A search over strain along [001] under uniaxial stress for a target mean nearest-neighbour distance of LaYAl2O6 (P4/mmm)

The question here is which strain along [001] under uniaxial stress gives LaYAl2O6 (P4/mmm) a mean nearest-neighbour distance of 2.0321 Å, within 0.0006 Å. We calculate the mean nearest-neighbour distance with SevenNet-l3i5, using SevenNet. Only the settings -1.6, -0.8, 0, +0.8 and +1.6 % are open to us for calculations.

At -1.6 %, our first run yields 2.0269 Å.

So far the result is too low. We know that stretching a crystal usually moves its atoms apart. This points to 0 %, which yields 2.0363 Å.

A straight line through the last two runs reaches the target at about -0.71 %. The nearest available setting is -0.8 %, which gives 2.0319 Å.

This meets the target of 2.0321 Å within the tolerance, and the search finishes after three runs.